Sought is the biaxial strain in the (0001) plane at which GaBN2 (P3m1) has a band gap of 3.10 eV (within 0.01 eV). Calculations with LDA in CP2K are used for this. Prior to these calculations, the structures were relaxed with r2SCAN. Runs may be carried out at -0.8, 0, +0.8 and +1.6 %, and at no other settings.

A first run at 0 % gives 3.04 eV. The result is too low, and the direction cannot be told from a single run. At +1.6 %, 3.14 eV is then found. From a straight line through the last two results, the target is expected near +0.96 %. The run is made at +0.8 % and gives 3.10 eV. 3.10 eV at +0.8 % is within the tolerance, so the target is met.